The aim was to find the biaxial strain in the (010) plane at which the minimum optical phonon frequency of FeB2 (Pnma) reached 239.93 cm⁻¹, within 0.70 cm⁻¹. This was done with r2SCAN calculations in VASP. Runs could be performed only at -2, -1, 0, +1 and +2 %.

At -2 %, the first run gave 255.03 cm⁻¹.

At the outermost setting the value was too high. This left the settings on one side only, and of these 0 % was taken next. It gave 247.96 cm⁻¹.

Drawing a straight line through the last two results placed the target near +2.3 %. The closest setting available was +2 %, and it gave 240.11 cm⁻¹.

This met the target within the tolerance, which concluded the search.

The complete sequence of runs is summarised in the table that follows.

```
strain (%)  min. optical phonon at Γ (cm⁻¹)
-2                                   255.03
0                                    247.96
2                                    240.11
```